### Searching crystals of space group Amm2 for a given effective electron mass

Which of 11 crystals of space group Amm2 has an effective electron mass of 0.17 mₑ, within 0.02 mₑ? This is answered by calculating the effective electron mass of one candidate at a time, with PBEsol in the unnamed plane-wave code. Earlier calculations give the band gap for every candidate, as shown in the following table.

\begin{tabular}{lr}
\hline
candidate & band gap (eV) \\
\hline
Al4SiSnO10 & 3.7 \\
K2TaVO6 & 2.0 \\
KLaZr2O6 & 3.2 \\
MgZn7O8 & 0.9 \\
SrCaSn2O6 & 1.4 \\
Ba3ZrTi2O9 & 2.1 \\
BaCaSn2O6 & 1.2 \\
WMoO6 & 1.3 \\
Mg7ZnTe2Se6 & 1.6 \\
MgZnH3F & 1.4 \\
ScBi3Se2O4 & 1.3 \\
\hline
\end{tabular}

For crystals of space group Amm2, the band gap and the effective electron mass have mostly risen together in earlier results. Those with a larger band gap tend to have a larger effective electron mass, and this guides the choice.

First, BaCaSn2O6 is calculated. Its effective electron mass is 0.20 mₑ. Too high, so the next choice is MgZn7O8, whose band gap is smaller (0.9 eV). The result is 0.16 mₑ. The search stops here, since this crystal is the one that was looked for.